Goal: find which of 10 crystals that contain arsenic has a formation energy of -0.1706 eV/atom, within 0.0080 eV/atom. We calculate the formation energy one candidate at a time with PET-OMAD-S in UPET.

Here is the mean atomic mass for every candidate, known before the search:

| candidate | structure | mean atomic mass (u) |
|---|---|---|
| Al2GaAs2P | Imm2 | 50.75 |
| In6SbAs4P | R3 | 95.11 |
| AlGa3InAs5 | Cm | 72.56 |
| In7SbAs5P | R3m | 95.08 |
| Ga2AsP | I-42d | 61.34 |
| AlIn5As2P4 | Cm | 72.90 |
| In6AsP5 | Pm | 76.56 |
| Ga3AsN2 | Cmc2_1 | 52.02 |
| Al2Ga3InAs6 | P3m1 | 68.96 |
| Al2SbAs | R3m | 62.66 |

For crystals that contain arsenic, past results show mean atomic mass and formation energy mostly rising together: a higher mean atomic mass, a higher formation energy. That steers the search.

We started with In6AsP5. Its formation energy comes out at -0.2003 eV/atom. Below target. Next is In7SbAs5P, with a higher mean atomic mass (95.08 u). Result: -0.1657 eV/atom. That settles it: this is the crystal we were looking for.